Using PBEsol in VASP 6.6.1, candidates among 15 crystals of four elements are calculated one by one until one has a mean nearest-neighbour distance within 0.040 Å of 2.127 Å.

The mean atomic mass of each candidate is already known:

| candidate | mean atomic mass (u) |
|---|---|
| ZnAg2SnS4 (I-4) | 66.0 |
| Mg2Sc3AlO8 (R-3m) | 24.2 |
| Cd3Ag2Au3Pd4 (P-3m1) | 130.8 |
| AlGa3Sb3N (Pmm2) | 76.9 |
| Ba2NbSiS6 (P-3m1) | 58.8 |
| SnPb2Te2Se (Cm) | 144.5 |
| BaPbPI (Pmm2) | 125.6 |
| MgTi2CdO6 (R3) | 32.8 |
| Al2Ga2Bi3Sb (Pm) | 117.8 |
| Ga4NiCu4Au (P4mm) | 78.9 |
| AlInAsP (Cm) | 61.9 |
| CrGe2Se2S (Immm) | 64.5 |
| SrEuTi2O6 (P4/mmm) | 43.1 |
| Ti3Ta3Al2C4 (P3m1) | 65.7 |
| CoCuSi2As2 (R3m) | 54.7 |

Guide for the choice: in earlier results for crystals of four elements, the mean nearest-neighbour distance is mostly larger where the mean atomic mass is higher.

The search begins with MgTi2CdO6, which gives 1.914 Å. The result lies below the target, so Ba2NbSiS6, whose mean atomic mass is higher at 58.8 u, is tried. It gives 2.526 Å. Drawing a straight line through the last two results gives a mean atomic mass of about 41.8 u for the target. Next, then, is SrEuTi2O6 (43.1 u), with 2.100 Å. Here the crystal meets the target of 2.127 Å, and no further candidates need checking.